A search for a set effective hole mass across crystals of three elements

We calculate the effective hole mass of 8 crystals of three elements one by one with PBE+D2 in Quantum ESPRESSO until one lands within 0.03 mₑ of 0.17 mₑ. Earlier calculations give the minimum direct gap of each candidate, as listed below.

| candidate | structure | minimum direct gap (eV) |
|---|---|---|
| Al3As2P | P3m1 | 2.21 |
| Li7AgO4 | P-43m | 2.72 |
| MoTeS | R3m | 1.42 |
| YAlN2 | P4/mmm | 0.33 |
| Sc2Ge2S5 | P-3m1 | 0.87 |
| Al4As3P | P-43m | 1.30 |
| Sc2Ge2Se5 | P-3m1 | 0.74 |
| Al3SbAs2 | P3m1 | 0.80 |

For crystals of three elements, earlier results link a larger minimum direct gap to a larger effective hole mass in most cases, and the search follows this trend.

Starting with Li7AgO4, we obtain 1.82 mₑ. The result exceeds the target. We move to a smaller minimum direct gap and take YAlN2 (0.33 eV), which yields 0.19 mₑ. The result lies within the tolerance, so this is the crystal we look for, found after two runs.